Calculations with PBEsol0 in VASP 6.6.1, done one candidate at a time, were used to find which of 12 crystals of four elements has a band gap of 4.031 eV, within 0.100 eV. Structures were not relaxed at this level but taken from a PBE relaxation.

Mean atomic mass is available for all candidates beforehand:

| candidate | structure | mean atomic mass (u) |
|---|---|---|
| Ba2SrSn3O9 | P-3m1 | 57.49 |
| Li2HfWO6 | R3 | 47.22 |
| AlGa2BAs4 | Pm | 59.62 |
| BaSrTi2O6 | I4mm | 41.67 |
| Li8GePbO8 | Amm2 | 25.74 |
| Ba2TiSnO6 | P4mm | 53.72 |
| K2NaNb3O9 | P3m1 | 34.93 |
| KLiICl | R3m | 52.10 |
| In8Te6SeS | Cmm2 | 112.20 |
| SrTi2PbO6 | P4mm | 48.65 |
| HfGeSn2O8 | P2/m | 51.38 |
| Mg2ZrSiO6 | R3 | 26.39 |

Among crystals of four elements, a higher mean atomic mass has mostly gone with a smaller band gap in earlier results, so the search uses that.

Li8GePbO8 first: 4.148 eV. The result is too high. Mg2ZrSiO6, whose mean atomic mass is 26.39 u and so higher, gives 7.056 eV. The rule of thumb fails for Mg2ZrSiO6: its result is further from the target, so mean atomic mass is not all that counts. Since the value is too high, a higher mean atomic mass is needed. AlGa2BAs4, with 59.62 u, gives 1.830 eV. A linear estimate through the last two runs gives about 45.62 u in mean atomic mass. The closest candidate not yet run is Li2HfWO6, at 47.22 u. It gives 5.014 eV. From a straight-line estimate the target should lie at a mean atomic mass of about 51.05 u. Next is HfGeSn2O8 (51.38 u), giving 3.609 eV. Below target, so the next candidate has a lower mean atomic mass: SrTi2PbO6 at 48.65 u. It gives 3.957 eV. This crystal meets the target within the tolerance. Total: six runs.